We ask at which strain along [0001] under uniaxial stress the volume per atom of Sn3Se5S (P3m1) reaches 24.510 Å³, within 0.040 Å³, and answer with PET-OMat-S+D3(BJ) calculations in UPET 0.3.1. Here the calculation accepts only a few settings, namely -4.5, -3, -1.5 and 0 %.

The first run, at 0 %, gives 25.073 Å³. The value so far is too high. Since stretching a crystal usually gives it more volume, we move to -3 %, which gives 24.518 Å³. This is within the tolerance, so the search stops here.